Tuning the longitudinal speed of sound of Sr2HN (R-3m) by strain along [11-20] under uniaxial stress

We want the strain along [11-20] under uniaxial stress at which Sr2HN (R-3m) has a longitudinal speed of sound of 4.603 km/s, with a tolerance of 0.004 km/s. Each run is a PBEsol calculation in Quantum ESPRESSO 7.5. Only the following settings can be used in a run: -1.2, 0, +1.2 and +2.4 %.

We start at 0 %. The result is 4.579 km/s.

Too low. A single run does not say which way to change the setting, so the next run is at +1.2 %. It gives 4.553 km/s.

The linear estimate from the last two runs is about -1.1 %. At -1.2 %, the nearest available setting, the result is 4.603 km/s.

This lies within the tolerance around the target, and the search is complete after three runs.